Which of 9 crystals that contain gallium has a density of 5.4 g/cm³, within 0.1 g/cm³? I calculate the density with PBEsol in GPAW, one candidate at a time.

Below, each candidate is listed with its mean atomic mass, which I already have.

| candidate | mean atomic mass (u) |
|---|---|
| GaInSb2 (C222) | 107 |
| AlGaIn4Sb4As2 (Cm) | 99 |
| Ga4In2SbAs5 (P3m1) | 84 |
| Ga2Au2TeS3 (C2) | 95 |
| LiGaS2 (R-3m) | 35 |
| BaGaGeH (P3m1) | 70 |
| Hf3Zn2Ga3Co (P-6) | 104 |
| CaZnGaPt (R3m) | 93 |
| Al3GaSbAs3 (Imm2) | 62 |

Earlier results for crystals that contain gallium show that those with a higher mean atomic mass mostly have a higher density. I use this to choose the next candidate.

For Ga2Au2TeS3, the first candidate, the density comes out as 6.8 g/cm³.

The result is above the target. Next is Ga4In2SbAs5, with a lower mean atomic mass of 84 u, which gives 5.4 g/cm³.

With this crystal the search is complete after two runs.